**Finding the uniaxial strain along z that gives AlN (wurtzite) a set pressure**

Goal: a pressure of 6.87 GPa ± 0.70 GPa for AlN (wurtzite), by varying the uniaxial strain along z. Calculations: r2SCAN, the unnamed code. The search is restricted to the settings -4.66, -3.17, -1.63, +1.81 and +2.48 %.

At -4.66 %: 9.97 GPa.

Value too high. Since stretching a crystal lowers the pressure in it, next: -1.63 %, giving 3.33 GPa.

Drawing a straight line through the last two results gives roughly -3.25 %. The closest setting, -3.17 %, yields 6.64 GPa.

This meets the target: -3.17 % gives 6.64 GPa, after three runs.